Target: a minimum direct gap of 1.83 eV (tolerance 0.01 eV) for GaP (zinc blende), adjusted through the pressure. Method: PBEsol, Quantum ESPRESSO 7.5. Calculations are available only at 0, 0.5, 1 and 2 GPa.

At 0 GPa, the first calculation yields 1.79 eV. An end setting was used first and its value is too low. Only one side is left to search, and 1 GPa comes next, with 1.88 eV. A straight line through the last two runs reaches the target at about 0.44 GPa. The nearest available setting is 0.5 GPa, which gives 1.83 eV. This value lies within the tolerance of the target, and the search stops here.

The following table lists all runs in chronological order.

```
pressure (GPa),minimum direct gap (eV)
0,1.79
1,1.88
0.5,1.83
```